Goal: find, among 13 crystals of three elements, a crystal with a Young's modulus of 210 GPa, within 9 GPa. We run MACE-MPA-0 in MACE on one candidate at a time. From earlier calculations we already know the volume per atom for every candidate. The table lists them.

| candidate | structure | volume per atom (Å³) |
|---|---|---|
| TaNb3P4 | C2/m | 16.3 |
| Co3Ni2Si10 | C2/m | 13.1 |
| Mn3NiTe4 | C2/m | 22.0 |
| Al8Si3C3 | Cm | 15.0 |
| ZrSiC2 | P3m1 | 13.4 |
| ZnSnO3 | Cm | 13.1 |
| Mg5ZnSe6 | P4/mmm | 20.6 |
| Fe2CoPt | Pmmm | 12.9 |
| Na5Sr2As3 | I4/mmm | 28.1 |
| InNO4 | P3_121 | 10.6 |
| Zr3Hf2N5 | I4/mmm | 12.0 |
| FeNi2Pd | I4/mmm | 12.4 |
| Co3Ni3Pt2 | C2/m | 12.4 |

Here's a helpful pattern: among crystals of three elements, the volume per atom and the Young's modulus tend to move in opposite directions. A larger volume per atom mostly means a lower Young's modulus. Starting with Al8Si3C3, the result is 76 GPa. Since the result is below the target, we pick Zr3Hf2N5 with its smaller volume per atom of 12.0 Å³. That gives 327 GPa. Fitting a straight line through the last two results, we'd want a volume per atom of roughly 13.4 Å³. ZrSiC2 comes closest among the rest at 13.4 Å³. It gives 80 GPa. The linear estimate from the last two results says volume per atom should be about 12.7 Å³. We take Fe2CoPt, with 12.9 Å³, the closest left, and get 186 GPa. This is too low. A crystal with a smaller volume per atom is next. This is FeNi2Pd, with a volume per atom of 12.4 Å³. It gives 209 GPa. So the search stops here: this crystal is the one, found after five runs.